# Dependence of the volume per atom of HfO2 (P4_2/nmc) on biaxial strain in the (001) plane

The aim is to find the biaxial strain in the (001) plane for which HfO2 (P4_2/nmc) has a volume per atom of 10.37 Å³, to within 0.02 Å³. Calculations with PET-OMAD-S, carried out in UPET 0.3.1, serve this purpose. Only the settings -3, -2, -1 and 0 % are accessible to calculation.

An initial calculation at 0 % yields 10.87 Å³.

It is known that stretching a crystal usually gives it more volume. As the value at this stage is too high, the search proceeds to -1 %, which gives 10.70 Å³.

A straight line through the last two runs reaches the target at about -2.9 %. The nearest available setting is -3 %, which gives 10.38 Å³.

The value falls within the accepted tolerance, which brings the search to an end after three runs.